We want the mean nearest-neighbour distance of CsRbSnBr6 (F-43m) at 2.754 Å, within 0.009 Å, and need the share of Br replaced by Cl that gets us there. Method: PBE, program: VASP 6.6.1. The available settings are limited to 0, 33.3, 66.7, 83.3 and 100 %, and the answer must be sought among these.

We started at 66.7 % and got 2.812 Å. Above target. A second run at 100 % should show the direction. It gives 2.758 Å. This falls within the tolerance of the target, and the search ends after two runs.